Minimum direct gap of InAs (zinc blende) as a function of thickness of a film with (110) faces

For InAs (zinc blende), the thickness of a film with (110) faces is sought that gives a minimum direct gap of 1.79 eV, with a tolerance of 0.06 eV. All runs use PBEsol+D3(BJ) in GPAW 26.7.0. Before these calculations, all structures were relaxed with PBEsol. The available settings are limited to 4.3, 6.5, 8.6 and 10.8 Å, and each run uses one of these.

The first run is made at 6.5 Å and gives 0.95 eV. Below target, direction unknown. Second run at 8.6 Å: 0.93 eV. This moved away from the target. Going to the other side, at 4.3 Å, gives 1.81 eV. This meets the target of 1.79 eV: at 4.3 Å the result is 1.81 eV, after three runs in all.